### Share of In replaced by Al needed for a chosen density in InP (zinc blende)

Goal: find the share of In replaced by Al that gives InP (zinc blende) a density of 2.28 g/cm³, to within 0.10 g/cm³. Each run is a PBEsol calculation in SIESTA. We can only run the calculations at 0, 25, 50, 75 and 100 %.

At 0 %, the first run gives 4.68 g/cm³.
After a first run at the end of the range that came out too high, only one direction is left. 25 % gives 4.21 g/cm³.
The last step went the right way but not far enough. The next run, at 50 %, gives 3.66 g/cm³.
Right direction, but too short. We continue to 75 % and get 3.03 g/cm³.
Still short of the target. We go on to 100 %, which gives 2.32 g/cm³.
The result meets the tolerance. We stop here.